Out of 11 crystals of four elements, we look for a crystal whose longitudinal speed of sound comes to 3.679 km/s, allowing 0.200 km/s. Its longitudinal speed of sound is computed candidate by candidate with PBE in GPAW 26.7.0.

The table below lists, for each candidate, the volume per atom obtained in earlier calculations.

```
candidate,volume per atom (Å³)
CaCdAsI (Pmm2),39.8
ZnBeHgTe3 (P3m1),29.3
MoGePbO6 (P312),13.9
MgZnGeO4 (Imma),10.6
LiGaSeS (P3m1),18.3
CdHgSeS (P3m1),28.3
TaMnAlRh (F-43m),14.2
Hg3TeSeS (P3m1),31.5
Zn2CdSe2S (I-4m2),24.2
Zn2HgTeSe2 (P3m1),27.7
CaMgTi2P4 (P4/mmm),18.1
```

Earlier results for crystals of four elements show that those with a larger volume per atom mostly have a lower longitudinal speed of sound. This trend guides the choice of which candidate to try next.

We start with CdHgSeS, for which the calculation gives 3.286 km/s.

Because the last value is too low, the next candidate should have a smaller volume per atom. Zn2CdSe2S, at 24.2 Å³, is chosen and yields 4.197 km/s.

From the last two points, a straight line reaches the target at a volume per atom of about 26.5 Å³. We therefore calculate Zn2HgTeSe2, whose volume per atom of 27.7 Å³ is closest, and obtain 3.444 km/s.

The results gathered so far, read alongside the rule that steered the search, point to a volume per atom somewhere between 24.2 Å³ and 27.7 Å³ for the crystal we are looking for. None of the remaining candidates lies in that range, so the search stops here. Of all the crystals computed, Zn2HgTeSe2 came nearest, at 3.444 km/s.